At which pressure does the band gap of SeC2S2N2 (Pnma) come to 4.120 eV, within 0.020 eV? We answer this with DD-RSH-CAM calculations in the unnamed code. For the structures, we relied on a prior relaxation with r2SCAN+D3(BJ). The settings we can compute are limited to 0, 0.5, 1 and 1.5 GPa.

The starting point is 0 GPa, with a result of 4.399 eV.
A first run at the outermost setting gave a value that was too high. The only way to go from there is toward the other end, so we tried 1 GPa next and got 4.118 eV.
This meets the target of 4.120 eV within the tolerance, so no further runs are needed.
If we interpolate between the runs, the value of exactly 4.120 eV lies at about 0.993 GPa.